TiTa2Co9 (P4/mmm): the pressure that gives a chosen lattice parameter c

For TiTa2Co9 (P4/mmm), the pressure is sought at which the lattice parameter c equals 10.6674 Å to within 0.0080 Å. The runs use PET-OMat-S in UPET 0.3.1. Calculations can be done at 0, 2.5, 5, 7.5 and 10 GPa and at no other setting.

The first value, obtained at 0 GPa, is 10.8238 Å. It is known that pressure usually shortens the lattice parameters. With the current value too high, the search continues at 5 GPa, which yields 10.7399 Å.

A straight line through the two latest results crosses the target near 9.3 GPa. The closest available setting is 10 GPa, and it yields 10.6626 Å. This is within the tolerance, and the search ends.